# Searching crystals that contain ruthenium for a crystal with the formation energy I need

Here 12 crystals that contain ruthenium are screened for a formation energy of −0.65 eV/atom, with a tolerance of 0.03 eV/atom, by calculating one candidate after the other with TM in VASP 6.6.1.

The table below gives the mean atomic mass of each candidate, which is already available.

| candidate | mean atomic mass (u) |
|---|---|
| Al2Ru (Fddd) | 52 |
| IrRu (C2/m) | 147 |
| TaRu3 (Cu3Au type) | 121 |
| Fe2RuSn (F-43m) | 83 |
| AlGaRu (Fdd2) | 66 |
| Al5Ru (I4/mcm) | 39 |
| Sr2TiRuO6 (Fm-3m) | 42 |
| NbPtRu2 (P4/mmm) | 123 |
| Pd3Ru (Cu3Au type) | 105 |
| Al3GaRu2 (C2) | 59 |
| AlGa3Ru2 (C2) | 73 |
| IrRuWMo (Pmmm) | 143 |

In earlier results for crystals that contain ruthenium, those with a higher mean atomic mass have mostly had a higher formation energy as well, and this guides the choice here.

Starting with Sr2TiRuO6, the calculation gives −2.63 eV/atom.

That is too low, so the next candidate should have a mean atomic mass that is higher: IrRu, with 147 u. It gives −0.03 eV/atom.

The result is too high, so a crystal whose mean atomic mass is lower comes next. That is TaRu3 (121 u), which gives −0.18 eV/atom.

As the result lies above the target, the search continues with Pd3Ru, where the mean atomic mass is lower at 105 u, and obtains 0.20 eV/atom.

This is a step away from the target for Pd3Ru, which the rule of thumb did not predict, so the mean atomic mass is not the whole story. The search continues with the remaining candidates. Being too high, this calls for a candidate with a mean atomic mass that is lower. Al3GaRu2, at 59 u, gives −0.66 eV/atom.

This crystal fits the requirement, so no further candidates need to be checked.